Task: tune the biaxial strain in the (001) plane until TiSO5 (Pnma) has a strain normal to the plane of 1.533 %, within 0.200 %. All runs are PET-OMAD-S in UPET. The available settings are limited to -1.6, -0.8, +0.8 and +1.6 %, and the answer must be sought among these.

Starting point −0.8 %, result 0.756 %. The value so far is too low. Since a crystal that is stretched in a plane usually gets thinner across it, the next run uses −1.6 %, which gives 1.501 %. That is within the tolerance, so the search stops here after two runs.